We sought the crystal among 10 crystals that contain arsenic whose elastic constant C11 is 108 GPa, within 8 GPa. The elastic constant C11 was calculated for one candidate at a time with PBEsol in the unnamed code.

The following table reports, for each candidate, the mean nearest-neighbour distance obtained in earlier calculations.

| candidate | mean nearest-neighbour distance (Å) |
|---|---|
| AlIn5Sb3As3 (P3m1) | 2.661 |
| GaAs (zinc blende) | 2.450 |
| Ga7As3P4 (R3) | 2.375 |
| Ca4In4Sb3As (R3m) | 2.910 |
| IrAs3 (Im-3) | 2.443 |
| TaMoAsC (P3m1) | 2.314 |
| Al3GaInAs5 (R3m) | 2.468 |
| MnInAsSe (R3m) | 2.536 |
| AlIn2Sb2As (P3m1) | 2.679 |
| AlGa3In2As6 (P3m1) | 2.479 |

The search is guided by a trend seen in earlier results for crystals that contain arsenic. In these, a larger mean nearest-neighbour distance is mostly accompanied by a lower elastic constant C11. IrAs3 was calculated first and gave an elastic constant C11 of 276 GPa. With the result above the target, we turned to AlIn2Sb2As, whose mean nearest-neighbour distance of 2.679 Å is larger. It yielded 82 GPa. Drawing a straight line through the last two results gives a mean nearest-neighbour distance of about 2.647 Å for the target. We chose AlIn5Sb3As3, at 2.661 Å, and obtained 84 GPa. Since the value was below the target, we chose a crystal with a smaller mean nearest-neighbour distance. The choice was MnInAsSe, at 2.536 Å, which gave 89 GPa. The last result fell short of the target. We therefore moved to a smaller mean nearest-neighbour distance and calculated AlGa3In2As6 (2.479 Å), obtaining 110 GPa. It is therefore the crystal that was looked for. The search required five runs.